It is asked which of 14 crystals of space group P-4m2 has a band gap of 3.6 eV, within 0.1 eV. The band gap is calculated with G0W0@LDA in ABINIT 10.8.3 for one candidate at a time. The structures used here had previously been relaxed with PBE. The mean atomic mass of each candidate is already known and is listed in the table below.

```
candidate  mean atomic mass (u)
SiPbC2                     64.8
NbAlO4                     30.6
ScTaO4                     48.3
HfTiO4                     48.4
Ga2AsP                     61.3
Zn2SeS                     60.4
YNbO4                      41.0
ZrTiO4                     33.8
InAlSb2                    96.3
ZrGeO4                     38.0
Cd2SeS                     84.0
GaAlP2                     39.7
Al2AsP                     40.0
ZrHfO4                     55.6
```

For crystals of space group P-4m2, a higher mean atomic mass has mostly been found to go with a smaller band gap in earlier results, and the choice of the next candidate is guided accordingly.

1. As the first candidate, SiPbC2 is taken. Its band gap comes out as 1.5 eV.
2. This result is too low, so a crystal with a lower mean atomic mass is taken next: ZrGeO4, with a mean atomic mass of 38.0 u. It gives 2.0 eV.
3. Since the value falls short of the target, a candidate with a lower mean atomic mass is chosen, namely NbAlO4 (30.6 u). The calculation yields 3.6 eV.

Since this value lies within the tolerance, the crystal is identified as the one that was sought, three runs having been made in all.